The candidates are 12 calcium-doped crystals that contain oxygen, and the target is a change in volume per atom of -1.240 %, within 0.200 %. Calculations with r2SCAN in VASP 6.6.1 treat them one at a time.

Values of the distance to the site's neighbours, known from earlier calculations, are given for each candidate in the table below.

```
candidate  crystal structure                      defect  mean distance to neighbours (Å)
YTaO4                   C2/c  Ca-doped, cell of 24 atoms                            2.425
MgCdC2O6                 R-3  Ca-doped, cell of 40 atoms                            2.284
K2ZrO3                  Pnma  Ca-doped, cell of 24 atoms                            2.580
ScAl3O6                   R3  Ca-doped, cell of 40 atoms                            2.280
NaIO4                 I4_1/a  Ca-doped, cell of 24 atoms                            2.478
SrO                rock salt  Ca-doped, cell of 32 atoms                            2.507
NaLaTi2O6              I-42m  Ca-doped, cell of 40 atoms                            2.699
SnO2                P4_2/mnm  Ca-doped, cell of 24 atoms                            2.249
BaTiO3                  P4mm  Ca-doped, cell of 40 atoms                            2.806
BaWO4                 I4_1/a  Ca-doped, cell of 24 atoms                            2.599
MgO                rock salt  Ca-doped, cell of 54 atoms                            2.221
InGaZnO4                 R3m  Ca-doped, cell of 28 atoms                            2.329
```

The choice is guided by earlier results for calcium-doped crystals that contain oxygen: in these, a larger distance to the site's neighbours mostly comes with a smaller change in volume per atom.

1. The search opens with Ca-doped SnO2, at 3.713 %.
2. With the result above the target, the search moves to a larger distance to the site's neighbours and takes Ca-doped BaWO4 (2.599 Å), which gives -5.595 %.
3. A linear estimate from the last two results places the target near a distance to the site's neighbours of 2.435 Å. The closest remaining candidate is Ca-doped YTaO4 (2.425 Å), which yields 0.803 %.
4. The last two results, taken along a straight line, suggest a distance to the site's neighbours of roughly 2.481 Å. Among the candidates left, Ca-doped NaIO4 with 2.478 Å is the closest match and gives -0.205 %.
5. From a linear estimate, the target should correspond to a distance to the site's neighbours of about 2.532 Å. Next is Ca-doped SrO, whose distance to the site's neighbours of 2.507 Å is nearest to that, giving -1.199 %.

This is the crystal sought, and the search ends.